We have 8 films that contain aluminium and want one with an ionisation energy of 5.521 eV, give or take 0.100 eV. The ionisation energy is calculated with HSE03, using the unnamed code, for one crystal at a time. The crystal structures were relaxed beforehand with a different method, PBEsol.

From earlier calculations we already know the band gap of every candidate. These values are collected in the following table.

| candidate | crystal structure | film | band gap (eV) |
|---|---|---|---|
| TaAlO4(001) | C2/m | 6.1 Å | 5.756 |
| AlIn4As2P3(11-20) | R3m | 8.3 Å | 1.740 |
| AlInP2(010) | Pmc2_1 | 13.8 Å | 1.984 |
| AlGa4P5(11-20) | R3m | 7.7 Å | 1.743 |
| Li10V3Al5Co2O20(100) | – | 10 Å, Co at the surface | 0.380 |
| Li2VAlO4(100) | – | 10 Å, V at the surface | 2.651 |
| ScAlGaN3(11-20) | P3m1 | 8.1 Å | 2.678 |
| AlBiO3(11-20) | R-3 | 5.0 Å | 3.770 |

The search is guided by a trend seen in earlier results for films that contain aluminium, where a larger band gap mostly goes with a higher ionisation energy. For AlBiO3(11-20), our first candidate, the calculation gives 6.668 eV. To bring the result down, we pick a crystal with a smaller band gap, namely AlInP2(010) at 1.984 eV. The calculation gives 5.722 eV. The linear estimate gives a band gap of about 1.605 eV. The nearest candidate left is AlIn4As2P3(11-20), whose band gap is 1.740 eV, and its result is 5.529 eV. This crystal is the one we were looking for, since its result lies within the tolerance of the target.